## Finding the pressure that gives TiTa2NbN4 (P2/m) a chosen lattice parameter a

The goal is the pressure at which TiTa2NbN4 (P2/m) has a lattice parameter a of 5.322 Å, to within 0.002 Å. Each run uses r2SCAN in VASP. The available settings are 0, 1.5, 3 and 6 GPa. No others can be computed.

The first run, at 0 GPa, gives 5.333 Å.

The value so far is too high. Since pressure usually shortens the lattice parameters, the next setting is 1.5 GPa. It gives 5.323 Å. This meets the target, 5.322 Å, within the tolerance. The search took two runs.